A worked example: biaxial strain in the (001) plane and the mean nearest-neighbour distance of SiC (zinc blende)

Our question: at what biaxial strain in the (001) plane does the mean nearest-neighbour distance of SiC (zinc blende) reach 1.9215 Å, within 0.0010 Å? We answer it with PBE calculations in VASP. The answer must come from the settings we can actually run. Those are 0, +1, +2 and +3 %, and only those.

Run one, at +2 %, gives 1.9133 Å.
Physics tells us that stretching a crystal usually moves its atoms apart. The value is too low, so we step to +3 %. The result is 1.9218 Å.
The result lies within the tolerance. The search is over after two runs.